The aim of this search is to identify, among 14 crystals that contain hafnium, one whose formation energy equals -1.7737 eV/atom to within 0.1000 eV/atom. Each candidate was calculated individually with SevenNet 0.13.0 at the SevenNet-0 level. The mean nearest-neighbour distance of each candidate, as known from earlier calculations, is listed in the table below.

| candidate | structure | mean nearest-neighbour distance (Å) |
|---|---|---|
| CsKHfH6O6 | R3 | 1.32 |
| HfN | rock salt | 2.27 |
| CaHf2PbO6 | P4/mmm | 2.22 |
| Hf2SiSnO8 | Pmmm | 1.97 |
| Hf2Ta3MnSb2 | Pm | 2.72 |
| Hf2TiO6 | Immm | 2.13 |
| ZrHf2SnPb4O12 | Amm2 | 2.15 |
| Hf2SiGeO8 | I-4m2 | 1.77 |
| SrCaHf2O6 | Pmm2 | 2.14 |
| HfTi2Pb3O9 | Cmm2 | 2.04 |
| HfNbIr6 | Fm-3m | 2.79 |
| Hf2CoCu | P4/mmm | 2.76 |
| BaHfAl6Ni4 | P6/mmm | 2.58 |
| Hf3CN2 | C2/m | 2.26 |

For crystals that contain hafnium, earlier calculations indicate that the formation energy is mostly higher where the mean nearest-neighbour distance is larger. This relation informed the order in which candidates were examined.

For HfNbIr6, taken first, the result is -0.6966 eV/atom. Being above the target, this result points to a smaller mean nearest-neighbour distance. HfN, with 2.27 Å, was therefore calculated next and gives -1.7845 eV/atom. Its value matches the target of -1.7737 eV/atom within the tolerance, so this is the crystal being looked for.